Suppose we need the transverse strain of Al5AsP4 (I-4) to be 0.74 %, to within 0.08 %. At which strain along [001] under uniaxial stress does that happen? Calculations with PET-MAD-S 1.6 in UPET 0.3.1 can tell us. You cannot pick any value you like here. Runs are possible at -2.4, -1.2, +1.2 and +2.4 %, and at no other settings.

At +1.2 %, the first run comes out at −0.39 %.
So far the value is too low. Since a crystal that is stretched in one direction usually shrinks across it, the next setting should lie on the side this points to, so we try −1.2 %. It gives 0.38 %.
A straight line through the last two runs reaches the target at about −2.3 %. The nearest available setting is −2.4 %, which gives 0.79 %.
Here the result matches the target of 0.74 % within the tolerance, and the search ends.

All of the runs discussed so far are collected in the following table, from first to last.

| strain (%) | transverse strain (%) |
|---|---|
| 1.2 | −0.39 |
| −1.2 | 0.38 |
| −2.4 | 0.79 |